Among 9 crystals that contain silver, we seek one whose band gap is 0.943 eV, within 0.100 eV. Calculations with TASK in GPAW check the candidates one at a time. The crystal structures were relaxed beforehand with a different method, r2SCAN. The table below gives the mean atomic mass of each candidate, which is known in advance.

| candidate | mean atomic mass (u) |
|---|---|
| LiScAg2Cl6 (Fm-3m) | 48 |
| AlAgSiTeSe3 (P1) | 75 |
| Ag2Se (Cmcm) | 98 |
| AgInTe2 (I-42d) | 119 |
| AgCNO (R3m) | 37 |
| Mg2AgSb (Heusler) | 70 |
| Ag2S (Cmcm) | 83 |
| InAgS2 (R-3m) | 72 |
| Ag2Te (Cmcm) | 114 |

The choice follows a trend seen in earlier results for crystals that contain silver. In these crystals, the band gap mostly falls as the mean atomic mass rises. A higher mean atomic mass usually means a smaller band gap.

1. AgCNO comes first. It gives 3.505 eV.
2. That is too high. So the next crystal should have a higher mean atomic mass. We pick Ag2Se, with 98 u. It gives 1.258 eV.
3. Draw a straight line through the last two points. It reaches the target at a mean atomic mass of roughly 107 u. Ag2Te, at 114 u, is the closest match left. It gives 0.962 eV.

That matches the target of 0.943 eV. The search ends here, after three runs.